Using PBEsol in GPAW 26.7.0, we look for the share of Se replaced by S at which TaMoSe4 (single layer) reaches a lattice parameter a of 3.23 Å, allowing 0.01 Å either way. Only a fixed set of settings is available for runs, namely 0, 25, 50, 75 and 100 %.

The first result, at 50 %, is 3.30 Å.

That is too high, and from one run we cannot tell which way to go, so the second run is at 25 %. It gives 3.32 Å.

Moving the other way, the run at 75 % gives 3.27 Å.

The last step went the right way but not far enough, so we go further, to 100 %. It gives 3.23 Å.

This is close enough to the target of 3.23 Å, which ends the search after four runs.

Here are all the runs described above, in the order we did them:

```
share replaced (%)  a (Å)
50                   3.30
25                   3.32
75                   3.27
100                  3.23
```